At which share of Br replaced by I does the formation energy of BeBr2 (Ibam) reach -0.83 eV/atom, within 0.02 eV/atom? Calculations with PBE+D3(BJ) in the unnamed plane-wave code answer this. Runs can be made at 0, 25, 50, 75 and 100 % only.

At 50 %, the first result is -0.98 eV/atom. The result is too low. A second run at 75 % shows the direction. It gives -0.89 eV/atom.

A linear estimate from the last two runs puts the target near 92 %. The closest setting is 100 %, which gives -0.80 eV/atom. No available setting met the tolerance. The target of -0.83 eV/atom lies between the results for 75 % and 100 %, but neither is close enough. The closer result came from 100 %, with -0.80 eV/atom. A straight line between the two results reaches -0.83 eV/atom at about 92 %.